### ScGe2SbTe5 (P3m1): finding the biaxial strain in the (0001) plane that gives the wanted volume per atom

Using rev-vdW-DF2 in VASP 6.6.1, I searched for the biaxial strain in the (0001) plane at which ScGe2SbTe5 (P3m1) has a volume per atom of 29.19 Å³, within 0.04 Å³. The available runs are at -1, -0.5, 0, +0.5 and +1 %, and computing at any other setting was not possible.

Starting at +0.5 %, the result is 29.33 Å³. Given that stretching a crystal usually gives it more volume and that the result is too high, -0.5 % is next. That run returned 28.98 Å³. Drawing a straight line through the last two points puts the target near +0.10 %. At 0 %, the closest setting available, the result is 29.16 Å³. Close enough: the result is within tolerance, and three runs were needed in total.